This section determines the biaxial strain in the (110) plane at which the strain normal to the plane of AlP (zinc blende) reaches 0.8 %, within 0.2 %. The answer is obtained from GFN1-xTB calculations in tblite 0.8.0. The available runs are restricted to the settings -2.4, -1.2, +1.2 and +2.4 %.

The first run, at +2.4 %, gives -1.3 %.

The last value was too low. Because a crystal that is stretched in a plane usually gets thinner across it, the search continued at +1.2 %, where the value is -0.7 %.

The direction of the last step was correct, but the target was not reached. Continuing to -1.2 % gives 0.8 %.

This lies within the tolerance, and the search is complete after three runs.